**Adjusting the biaxial strain in the (010) plane to set the volume per atom of TiWSi2 (Pmn2_1)**

For TiWSi2 (Pmn2_1), the aim was to find the biaxial strain in the (010) plane at which the volume per atom came to 14.097 Å³, to within 0.020 Å³. This was done by calculations with r2SCAN, using VASP 6.6.1. No settings other than -3.6, -2.4, -1.2 and 0 % could be used for the runs.

The first run, at -3.6 %, gave 13.948 Å³. Because stretching a crystal usually gives it more volume, and the value up to this point was too low, -2.4 % was taken as the next setting. It yielded 14.095 Å³. Since the value was within the tolerance, the search concluded, having required two runs in all.